# Finding the strain along [100] under uniaxial stress that gives KMoS2 (P-1) a chosen mean nearest-neighbour distance

Using PBEsol in GPAW, we look for the strain along [100] under uniaxial stress that brings the mean nearest-neighbour distance of KMoS2 (P-1) to 2.5397 Å, within 0.0005 Å. Any answer must be taken from the settings that can actually be run, which are -2, -1, 0, +1 and +2 %.

The search begins with a run at 0 %, giving 2.5422 Å. So far the result is too high, and we know that stretching a crystal usually moves its atoms apart. That points to -2 % as the next setting. It gives 2.5373 Å.

The linear estimate based on the last two results is about -1.0 %, so the next run is at -1 %, the nearest available setting. It gives 2.5397 Å. The result lies within the tolerance, which ends the search after three runs.